## Selecting from crystals that contain molybdenum by effective hole mass

r2SCAN calculations in the unnamed plane-wave code, one candidate at a time, are used to find which of 10 crystals that contain molybdenum reaches an effective hole mass of 0.7 mₑ within 0.1 mₑ. The underlying crystal structures were obtained by relaxation with r2SCAN+rVV10.

From earlier calculations, the candidates have the following band gaps:

```
candidate	band gap (eV)
Mo4TeS7 (Cm)	0.714
CoMoTeO6 (P2_12_12)	1.577
W3MoO8 (P-6m2)	0.408
W3MoS8 (P-6m2)	0.955
MoO3 (P2_1/m)	2.330
Mo4Te5S3 (Cm)	0.740
ZnMoO4 (C2/c)	2.970
W3MoSe8 (P-6m2)	1.065
Mo4Te3S5 (Cm)	0.702
WMo3Te6Se2 (P3m1)	0.366
```

Among crystals that contain molybdenum, a larger band gap has mostly gone with a larger effective hole mass in earlier results, and this guides the search.

For CoMoTeO6, the first candidate, the effective hole mass is 5.9 mₑ.

Too high. A smaller band gap is needed, so WMo3Te6Se2 (band gap 0.366 eV) is calculated, giving 0.7 mₑ.

This crystal fulfils the requirement, and the search is complete after two runs.